The question: which of 13 crystals of space group C2/m that contain nitrogen has a Debye temperature of 347.3 K, within 10.0 K? The Debye temperature is calculated with SevenNet-0 in SevenNet 0.13.0, for one candidate at a time.

The mean atomic mass is already known for every candidate. It is listed below.

```
candidate   mean atomic mass (u)
Hf4CN3                      96.0
YSc6InN8                    36.6
Sc3In2N5                    43.5
TaZn2N3                     59.0
Sc6InBiN8                   44.1
TaCd2N3                     74.6
ZrHf5N6                     89.0
HfTi6N7                     40.3
Ti3CrN4                     31.5
HfTa2Nb4N7                  72.1
Zr4CN3                      52.4
Ti4CN3                      30.7
WMo3N4                      66.0
```

Among crystals of space group C2/m that contain nitrogen, a higher mean atomic mass mostly goes with a lower Debye temperature. We use this to choose the next candidate.

Start with YSc6InN8. The calculated Debye temperature is 647.3 K. That is too high. So we pick a crystal with a higher mean atomic mass: TaCd2N3, whose mean atomic mass is 74.6 u. It gives 227.4 K. A straight line through the last two results puts the target at a mean atomic mass of about 63.7 u. Of the candidates left, WMo3N4 comes nearest, at 66.0 u, and it gave 548.6 K. Drawing a straight line through the last two results suggests a mean atomic mass of about 71.4 u. Next is HfTa2Nb4N7, which comes nearest with 72.1 u. It returns 448.2 K. No match, then. The mean atomic mass of the wanted crystal ought to lie between 72.1 u and 74.6 u. That follows from the results and from the rule that guided the search. Yet none of the remaining candidates has a mean atomic mass in that range. The best result was for HfTa2Nb4N7: 448.2 K.